Finding the pressure at which Li2S (antifluorite) attains a target minimum direct gap

To find the pressure that gives Li2S (antifluorite) a minimum direct gap of 5.49 eV within 0.03 eV, I ran a series of r2SCAN+D3(BJ) calculations with GPAW. Only a fixed set of settings could be run, namely 0, 3, 6 and 12 GPa.

I began at 12 GPa, which gave 5.58 eV. At the extreme setting used first, the result came out too high. This left settings on one side only, and the following run, at 6 GPa, gave 5.48 eV. Since this value lies within the tolerance, no further runs were needed, and the search took two runs in total. Between the runs, the value of 5.49 eV would be met exactly at roughly 6.60 GPa.